Search among films that contain tantalum for a specified density of states near the Fermi level

The aim was to find which of 10 films that contain tantalum has a density of states near the Fermi level of 0.79 states/eV per atom to within 0.02 states/eV per atom. Candidates were calculated one after another with the unnamed plane-wave code at the r2SCAN level. Below, the mean nearest-neighbour distance known from earlier calculations is tabulated for each of the candidates.

| candidate | crystal structure | film | mean nearest-neighbour distance (Å) |
|---|---|---|---|
| Ta8Au(001) | I4/mmm | 5.1 Å | 2.72 |
| Sc2Ta2GaAs(110) | F222 | 6.8 Å | 2.70 |
| TaNb2VRu4(010) | – | 12 Å, V at the surface | 2.57 |
| TaWMo2(010) | Cmm2 | 6.8 Å | 2.71 |
| TaNbC(11-20) | P3m1 | 4.7 Å | 2.10 |
| TiTaC2(110) | P4/mmm | 13.3 Å | 2.15 |
| HfTa2C3(001) | Immm | 9.6 Å | 2.20 |
| Ta2NbSi2Ge4(001) | C222 | 6.7 Å | 2.62 |
| ZrTaC2(010) | C2/m | 8.0 Å | 2.18 |
| TaNbAl6(010) | C2/m | 7.7 Å | 2.69 |

For films that contain tantalum, earlier results indicate that the density of states near the Fermi level is mostly higher when the mean nearest-neighbour distance is larger. This relation was applied in selecting the candidates.

The calculation for TiTaC2(110), chosen as the first candidate, yielded 0.29 states/eV per atom.

The result lay below the target. Accordingly, a candidate with a larger mean nearest-neighbour distance was selected, namely Ta2NbSi2Ge4(001) (2.62 Å), which gave 0.92 states/eV per atom.

A straight line through the last two results put the target at a mean nearest-neighbour distance of about 2.52 Å. Of the candidates left, TaNb2VRu4(010) came nearest, at 2.57 Å, and gave 0.80 states/eV per atom.

With this value, the crystal sought was found, and no further candidates were examined.